Here, 12 crystals that contain indium are candidates. One of them should have an effective electron mass of 0.17 mₑ, within 0.02 mₑ. The candidates are calculated one by one with SCAN, using VASP. For the structures, an earlier relaxation with r2SCAN was used. Values of band gap from earlier calculations are available for all candidates. They are shown here.

```
candidate     structure  band gap (eV)
LiInSe2           I-42d           2.05
InBN2               R3m           1.12
AlIn5As3P3         P3m1           0.65
AlIn3Cu4O8         P2/m           0.85
AlIn3SbP3          Pmm2           0.56
AlGa2InO6            R3           3.29
AlGaInBP4            Pm           0.94
Sc3Al2InN6           Cm           1.63
AlIn4As3P2          R3m           0.45
Al2GaIn2B3P8         Pm           0.72
In2HgS4             I-4           1.46
Al3InSb3As           Cm           0.56
```

The choice is guided by earlier results for crystals that contain indium. In these, a larger band gap mostly went with a larger effective electron mass. The first choice is AlIn4As3P2, with a result of 0.04 mₑ. The value is too low. The next candidate, InBN2, has a larger band gap (1.12 eV). For it, 0.19 mₑ is obtained. This crystal meets the requirement. The search is finished after two runs.